Which of 9 crystals that contain sulfur reaches a volume per atom of 19.89 Å³, within 0.30 Å³? We answer this with optB86b-vdW in VASP 6.6.1, calculating one candidate at a time. We already know the mean atomic mass of every candidate, as the following table shows.

| candidate | structure | mean atomic mass (u) |
|---|---|---|
| Cu2ZnSnS4 | P-42m | 54.9 |
| Sn2PbSe2S | P-3m1 | 105.8 |
| Sn4TeSeS2 | Pm | 93.2 |
| SnS2 | P6_3mc | 60.9 |
| Ge3Se2S | P-3m1 | 68.0 |
| In4Te2SeS | P3m1 | 103.2 |
| Sb2S3 | P-3m1 | 67.9 |
| ZrTiSe2S2 | P3m1 | 60.2 |
| Cd2SO | P3m1 | 68.2 |

The search draws on a trend from earlier results: crystals that contain sulfur with a higher mean atomic mass mostly have a larger volume per atom.

1. First, we calculate SnS2 and obtain 23.07 Å³.
2. To bring the value down, the next candidate is Cu2ZnSnS4, with a lower mean atomic mass of 54.9 u. It gives 20.00 Å³.

That matches the target of 19.89 Å³ within the tolerance, and the search ends after two runs.